## Density among crystals of two elements

This entry searches 9 crystals of two elements for a density of 8.895 g/cm³, allowing a deviation of 0.400 g/cm³. Each candidate is calculated separately with AM05 in VASP 6.6.1.

As a guide, the table below gives the mean atomic mass, which is known for every candidate:

\begin{tabular}{lrr}
\hline
candidate & structure & mean atomic mass (u) \\
\hline
TiAl3 & P6\_3/mmc & 32.2 \\
HfN & rock salt & 96.2 \\
FeRu & R-3m & 78.5 \\
BaSe & rock salt & 108.2 \\
TiCo3 & Cu3Au type & 56.2 \\
MgO2 & Pa-3 & 18.8 \\
MoC & WC type & 54.0 \\
LaSb & rock salt & 130.3 \\
TaRu & CsCl type & 141.0 \\
\hline
\end{tabular}

For crystals of two elements, previous results indicate that the density is mostly higher where the mean atomic mass is higher. The choice of the next candidate is based on this trend.

The search begins with HfN. Its density is calculated to be 14.175 g/cm³. Since the value is too high, MoC is calculated next, its mean atomic mass (54.0 u) being lower. The result is 8.865 g/cm³. This crystal is the one sought, and the search concludes after two runs.